At what shear strain ε_xz does the energy above the undeformed crystal of Os (hcp) come to 3.9 meV/atom? A result within 0.8 meV/atom is accepted, and each run is made with PBE in the unnamed code. The settings at which a calculation may be performed are restricted to +0.29, +0.57, +0.86, +1.14, +1.43, +1.71 and +2 %.

A starting value of 5.9 meV/atom is obtained at +1.14 %.

The next setting is fixed by the observation that the energy rises as the crystal is deformed further. As the present value is too high, the run is made at +0.86 %. It gives 3.4 meV/atom. This value is accepted, as it lies within the tolerance of the target.